Out of 12 crystals that contain zirconium, I looked for one with a minimum direct gap of 0.77 eV, within 0.04 eV. Each candidate was calculated in turn using PBE in GPAW. The crystal structures had already been relaxed with PBE+D3(BJ) before these calculations were done.

For each candidate, the known mean atomic mass is shown in the table below.

```
candidate   structure  mean atomic mass (u)
ZrTiN2Cl2        Pmm2                 39.67
ZrHf3Se8         P2/m                104.87
ZrCl4            P2/c                 46.60
ZrSn3Se8        P-3m1                 89.93
ZrPtS4           P3m1                 69.09
ZrS3           P2_1/m                 46.85
ZrPtS4           P2/m                 69.09
ZrHfSe2S2          Cm                 81.96
ZrHf3Se4S4       P3m1                 89.23
ZrHfSe3S         P3m1                 89.78
ZrS2        CdI2 type                 51.78
ZrHfS4           C2/m                 66.33
```

Among crystals that contain zirconium, previous results show that the minimum direct gap is mostly smaller where the mean atomic mass is higher, so the choice was guided by the mean atomic mass.

For the first candidate, ZrHfSe3S, the minimum direct gap is 0.84 eV. The value is above the target, so the next candidate has a higher mean atomic mass. This is ZrSn3Se8 (89.93 u), which gives 0.76 eV. This is within the tolerance, so this crystal is the one that was being looked for.